Finding the biaxial strain in the (001) plane that gives Zr2Rh (I4/mcm) the wanted density of states near the Fermi level

In this exercise, the biaxial strain in the (001) plane is varied until the density of states near the Fermi level of Zr2Rh (I4/mcm) lies within 0.01 states/eV per atom of 1.22 states/eV per atom. The density of states near the Fermi level is calculated with LDA in Elk. Before these calculations, the structures had been relaxed with another method, r2SCAN. You may choose from -2.25, -1.5, -0.75 and 0 %, and no other settings are possible.

At −1.5 %, the first run gives 1.27 states/eV per atom. Next, to find out which way to move from a value that is too high, we run at −2.25 %: 1.22 states/eV per atom. With 1.22 states/eV per atom at −2.25 %, the search is finished after two runs.